The task is to find the biaxial strain in the (001) plane at which the strain normal to the plane of ZnCd3S4 (P-43m) reaches 1.4 %, to within 0.1 %. Calculations with PBEsol in the unnamed code are used to answer it. Runs are limited to -1, -0.5, +0.5 and +1 %, and no intermediate settings are available.

We began at +0.5 %, which gives -0.7 %. With the current result too low, the search moves to -0.5 %, because a crystal that is stretched in a plane usually gets thinner across it. The new value is 0.7 %.

A straight line through the last two runs reaches the target at about -1.00 %. The nearest available setting is -1 %, which gives 1.4 %. The result is within tolerance of the target of 1.4 %, and the search closes here.

The following table summarises every run, in the sequence in which each was made.

| strain (%) | normal strain (%) |
|---|---|
| 0.5 | -0.7 |
| -0.5 | 0.7 |
| -1 | 1.4 |